### Dependence of the volume per atom of Cs2O (R-3m) on biaxial strain in the (0001) plane

The aim is to find the biaxial strain in the (0001) plane for which Cs2O (R-3m) has a volume per atom of 32.3 Å³, to within 0.1 Å³. Calculations with r2SCAN+D3(BJ), carried out in the unnamed plane-wave code, serve this purpose. Results can be obtained at -1.2, 0, +1.2 and +2.4 %, and at no other settings.

At +1.2 %, the first run produces a value of 33.0 Å³.

The result so far is too high. The relation that stretching a crystal usually gives it more volume determines the side on which the search continues, and the calculation at -1.2 % yields 32.4 Å³.

This agrees with the target within the tolerance, so no further calculation is required.